Let's find which biaxial strain in the (10-10) plane brings the in-plane stress of Ti2AlN (P6_3/mmc) to −2.29 GPa, within 0.20 GPa. The calculations use SevenNet-0 in SevenNet 0.13.0. Runs exist for -1, -0.5, +0.5 and +1 %. Those are the only settings we can pick from.

We start at +0.5 % and get 1.08 GPa.

The current value is too high. It is known that more stretching needs more tensile stress. Following that, the next setting is −0.5 %, with a result of −1.11 GPa.

A straight line through the last two results hits the target at roughly −1.04 %. The nearest setting to that is −1 %, which gives −2.26 GPa.

That is within the tolerance, so the search ends here, after three runs.